We want to find the strain along [100] under uniaxial stress at which FeCoB (Amm2) has a volume per atom of 8.893 Å³, to within 0.010 Å³. The calculations are done with PET-OMat-S in UPET. Keep in mind that calculations are possible at -3, -1.5, 0, +1.5 and +3 % and at no other settings.

We begin with 0 %, which yields 8.868 Å³. Known from physics: stretching a crystal usually gives it more volume. With the current value too low, the search moves to +1.5 % and obtains 8.924 Å³. Since 0 % and +1.5 % are adjacent settings and their results lie on opposite sides of the target of 8.893 Å³, the search cannot go further. Neither is close enough. Of the two, 0 % comes nearer, giving 8.868 Å³. Drawing a straight line between the two results, the target would lie at about +0.7 %.